Matching a target minimum optical phonon frequency within a set of crystals that contain copper

We want to find, among 11 crystals that contain copper, one whose minimum optical phonon frequency is 95.16 cm⁻¹ to within 4.00 cm⁻¹. Each candidate is calculated in turn with PET-OMat-S in UPET. We start from the bulk modulus of each candidate, which earlier calculations provide, as shown in the following table.

| candidate | bulk modulus (GPa) |
|---|---|
| TaCu5 (C2/m) | 146.97 |
| Ce4CdCu2Au (Pmmm) | 65.46 |
| Hf2NiCu (Amm2) | 136.43 |
| NiCu2Pt (P4/mmm) | 180.08 |
| Cu5Pt (Pmmm) | 155.57 |
| Al6CuPt3Rh2 (Cmmm) | 172.57 |
| TiNi2Cu (R3m) | 149.93 |
| Al4CuRh5 (P4/mmm) | 187.75 |
| HfCuSn (P-62m) | 110.38 |
| Al3Ni4Cu (P4/mmm) | 163.67 |
| Cu3Ag3Bi2 (Pmm2) | 74.23 |

The choice is guided by a pattern seen in earlier results for crystals that contain copper: a higher bulk modulus mostly comes with a higher minimum optical phonon frequency.

1. Starting with Cu3Ag3Bi2, the minimum optical phonon frequency is 44.15 cm⁻¹.
2. Below target. A candidate with a higher bulk modulus is taken: Hf2NiCu, bulk modulus = 136.43 GPa, giving 94.27 cm⁻¹.

This is the crystal we were looking for, so the search ends here, after two runs.